# Biaxial strain in the (100) plane and the volume per atom of Zr2TiGeO8 (Cm)

At which biaxial strain in the (100) plane does the volume per atom of Zr2TiGeO8 (Cm) reach 13.36 Å³, within 0.02 Å³? Calculations with PBEsol in Quantum ESPRESSO answer this. The available settings are 0, +1, +2 and +3 %. No others can be used.

The search begins at 0 %, with a result of 13.08 Å³. A value that is too low calls for a change of setting. Since stretching a crystal usually gives it more volume, the change went toward +2 %. This gave 13.36 Å³. This is within the tolerance, and the search ends.